Setting the Debye temperature of Si (diamond) by adjusting the share of Si replaced by Ge

At which share of Si replaced by Ge does the Debye temperature of Si (diamond) reach 395.6 K, within 9.0 K? Calculations with r2SCAN in the unnamed code answer this. The available settings are 0, 25, 50, 87.5 and 100 %, and no other values can be run.

The search begins with a run at 0 %, which gives 658.4 K.

Next comes 25 %, which gives 549.4 K. It is chosen because the first run, made at the extreme setting, gave a value that was too high, so only settings on the opposite side are left to try.

From a straight line through the two latest points, the target should be near 60 %. At 50 %, the nearest possible setting, we get 478.2 K.

A linear estimate based on the last two runs gives about 79 %. Running at the nearest setting, 87.5 %, yields 395.8 K.

This is within the tolerance of the target, so the search ends here.

Every calculation mentioned above appears in the table below, listed in the order it was run.

```
share replaced (%),elastic Debye temperature (K)
0,658.4
25,549.4
50,478.2
87.5,395.8
```